The aim was to find the strain along [100] under uniaxial stress at which the band gap of MgZn2Te3 (Cm) reached 2.126 eV, within 0.004 eV. Each run was a GLLB-SC calculation in GPAW. Before these calculations, all structures were relaxed with r2SCAN. The calculations could be set up only at the following settings: 0, +1, +2 and +3 %.

The starting point was +1 %, where the value came out as 2.101 eV. Since the result was too low and a single run did not show the direction, +3 % was tried next. The value there was 2.037 eV. The straight line through the two latest points met the target at about +0.2 %. At 0 %, the nearest available setting, the result was 2.127 eV. This met the target within the tolerance. In all, three runs were made.